Which of 10 crystals that contain sulfur has a formation energy of -0.686 eV/atom, within 0.030 eV/atom? The formation energy is calculated for one candidate at a time with rev-vdW-DF2 in Quantum ESPRESSO. The candidates and their mean atomic mass, which is already known, are given below.

```
candidate     structure  mean atomic mass (u)
ZrPtS4            P-3m1                    69
ReMoS4             Pmmn                    68
ZnSnSeS             R3m                    74
Ge4TeSe2S            Cm                    76
In2Pb3S6           P3m1                    95
TiMoSe2S2         P-6m2                    61
PdPtSe3S           P2_1                    95
TaMoSe2S2         P-6m2                    83
ZrMoSn2Se4S4       P3m1                    72
Re2Se3S              Cm                   107
```

The selection is guided by a trend seen in earlier results for crystals that contain sulfur: those with a higher mean atomic mass tend to have a higher formation energy.

The search starts with Re2Se3S, and the result is -0.359 eV/atom. The last value being too high, In2Pb3S6 follows, with a lower mean atomic mass of 95 u. It returns -0.468 eV/atom. A linear estimate places the target at a mean atomic mass of about 71 u. The closest remaining choice, ZrMoSn2Se4S4 with 72 u, returns -0.678 eV/atom. This is the crystal that was sought, and the search ends here.